The aim is to find the biaxial strain in the (001) plane at which CaLi4N2 (I4_1/amd) has a band gap of 1.42 eV, to within 0.01 eV. Calculations were carried out with PBEsol in VASP. Results can be obtained at -2.4, -1.2, 0, +1.2 and +2.4 %, but not at intermediate or further settings.

The search begins at +1.2 %, where the result is 1.34 eV. A second run at -1.2 % is needed to find the direction, since the value so far is too low. It returns 1.40 eV. From a linear estimate based on the last two runs, about -2.0 % is expected to give the target. The calculation is therefore run at -2.4 % and returns 1.42 eV. The tolerance is satisfied with this run, which concludes the search after three runs.